For FeNi6Pt (P4/mmm), the strain along [110] under uniaxial stress is varied until the mean nearest-neighbour distance comes to 2.4840 Å within 0.0005 Å. Runs use LAMMPS 22 Jul 2025 with EAM. Each run must use one of the following settings: 0, +1, +2 and +3 %.

The first run, at 0 %, gives 2.4892 Å.

The first run was made at an end of the range, and its value exceeds the target. This leaves settings on one side only, and +1 %, run next, gives 2.4876 Å.

The linear estimate from the last two runs is about +3.3 %. The next run uses the nearest available setting, +3 %, and gives 2.4800 Å.

The last two runs give a linear estimate of about +1.9 %, so the next run is at +2 %, the nearest available setting. It gives 2.4839 Å.

The result lies within the tolerance of the target, and the search stops after four runs.